# Tuning the volume per atom of Co2SiGe (P2_1) through the biaxial strain in the (100) plane

This part of the report searches for the biaxial strain in the (100) plane that gives Co2SiGe (P2_1) a volume per atom of 11.08 Å³, within 0.01 Å³, based on calculations with PBEsol in VASP 6.6.1. Only the settings -2.4, -1.6, -0.8 and 0 % were available for the runs.

A first run was made at 0 % and gave 11.27 Å³. Physics gives a clear hint here: stretching a crystal usually gives it more volume. With the value too high, the next setting to try was -0.8 %, and it produced 11.17 Å³. A linear estimate from the last two runs puts the target near -1.52 %, so I chose the nearest available setting, -1.6 %, where the result is 11.08 Å³. As this falls within the allowed deviation from 11.08 Å³, the search stopped here, having taken three runs in total.

For reference, every run from this search is collected in the following table, in the order they were made.

| strain (%) | volume per atom (Å³) |
|---|---|
| 0 | 11.27 |
| -0.8 | 11.17 |
| -1.6 | 11.08 |